At which share of Si replaced by Ge does PtSi (Pnma) reach a mean nearest-neighbour distance of 2.4318 Å, to within 0.0020 Å? This is settled by PBEsol calculations run in VASP 6.6.1. Of all possible settings, only 0, 25, 50, 75 and 100 % can be used in a run.

Run 1, at 75 %, comes out at 2.4655 Å. That is too high, and one run does not show which way to move, so a second run goes at 100 %. It gives 2.4867 Å. The target should fall at about 35 %, going by a straight line through the last two runs. 25 % is the nearest available choice and gives 2.4307 Å. This meets the tolerance. Search finished.